# On the biaxial strain in the (001) plane required for a given volume per atom of Sc3Co2Ge3 (Cmcm)

Calculations with r2SCAN, performed in VASP, are used to determine the biaxial strain in the (001) plane at which Sc3Co2Ge3 (Cmcm) attains a volume per atom of 16.14 Å³, to within 0.04 Å³. The set of settings at which calculations were possible is limited to -2, -1, 0, +1 and +2 %.

The search begins at −2 %, where the value obtained is 15.95 Å³.
The value obtained so far is too low. Since stretching a crystal usually gives it more volume, the next run uses −1 %, which gives 16.13 Å³.
Since this agrees with the target of 16.14 Å³ to within the tolerance, the search concludes after two runs.